This section determines the pressure at which the lattice parameter a of ZrC (NiAs type) equals 3.342 Å to within 0.003 Å, using PET-OMat-S calculations in UPET 0.3.1. Within the present scheme, calculations are possible exclusively at 0, 5, 10 and 15 GPa.

Starting at 10 GPa, the calculation returns 3.320 Å. The current value is too low. It is known that pressure usually shortens the lattice parameters. The search therefore moves to 0 GPa, which yields 3.368 Å. From a linear estimate based on the last two runs, the target lies at about 5.4 GPa. The next run is therefore made at 5 GPa, the nearest available setting, and gives 3.341 Å. With 3.341 Å at 5 GPa, the target of 3.342 Å is met, after three runs.